**Search over thickness of a film with (010) faces for a target electron affinity in AlBN2 (Cm)**

Calculations with optB88-vdW in VASP were run to find the thickness of a film with (010) faces that brought the electron affinity of AlBN2 (Cm) to 3.27 eV within 0.04 eV. The structures were not relaxed in these runs. They had been relaxed earlier with PBEsol. Runs were possible only at 4.1, 5.4, 6.8 and 8.2 Å.

The search started at 4.1 Å, which gave 3.83 eV. The search started from an end setting, where the value was found to be too high. This left settings on one side only. 6.8 Å followed and yielded 3.10 eV. The target lay between the results at 4.1 Å and 6.8 Å, so 5.4 Å was run next. It gave 3.29 eV. This satisfied the target value, 3.27 eV, within the tolerance. The search was stopped after three runs.